The aim was to find the biaxial strain in the (11-20) plane for which MgCdTeS (R3m) has a maximum zone-centre phonon frequency without LO shift of 255.17 cm⁻¹, to a tolerance of 0.30 cm⁻¹. Calculations were carried out with PBE in VASP. Runs are available at -1, -0.5, 0, +0.5 and +1 % and at no other settings.

The first run was performed at 0 % and gave 256.00 cm⁻¹. As this exceeds the target and the direction of change was not yet known, we performed a further calculation at −1 %, which yielded 264.11 cm⁻¹. As the result moved the wrong way, the next point was chosen on the opposite side, at +1 %, where the value was 254.29 cm⁻¹. The results at 0 % and +1 % bracket the target. A run at the intermediate setting +0.5 % yielded 255.15 cm⁻¹. The result is within the tolerance, and no further runs were needed. In total the search took four runs. Interpolating between the runs, exactly 255.17 cm⁻¹ would be reached at about +0.488 %.